**Picking from crystals of space group R-3 that contain oxygen a crystal with the right volume per atom**

To find a crystal with a volume per atom of 10.574 Å³ (within 0.200 Å³) among 16 crystals of space group R-3 that contain oxygen, I ran PBE calculations in VASP, one candidate after another.

Here are the candidates with their mean atomic mass, which we already know:

```
candidate,mean atomic mass (u)
HfMnO3,56.29
MgOsO3,52.51
Y6WO12,47.86
Ga2O3,37.49
Ce2AlGaO6,47.29
La2YAlO6,48.97
CaLa2SnO6,53.26
La2GaFeO6,49.94
MgSiO3,20.08
VCrO3,30.19
La2AlGaO6,47.05
Na2TaNbO6,41.58
Sc2SnPbO6,51.18
La2MgMoO6,49.41
Li8ZrO6,16.18
HfWH2O6,46.03
```

Within crystals of space group R-3 that contain oxygen, earlier results point to a larger volume per atom for those with a higher mean atomic mass in most cases, so I used that as a guide.

1. The first candidate was Ce2AlGaO6, with a volume per atom of 11.471 Å³.
2. Being above the target, this pointed towards a lower mean atomic mass, so I took Na2TaNbO6 next, with a mean atomic mass of 41.58 u, and got 12.183 Å³.
3. With Na2TaNbO6 the search went backwards, despite the rule of thumb, so the mean atomic mass evidently isn't everything. Being above the target, this pointed towards a lower mean atomic mass, so I took VCrO3 next, with a mean atomic mass of 30.19 u, and got 9.920 Å³.
4. A straight line through the last two results puts the target at a mean atomic mass of about 33.48 u. Of those left, Ga2O3 comes nearest with 37.49 u, and it gave 10.600 Å³.

So this is the crystal in question, and the search ended after four runs.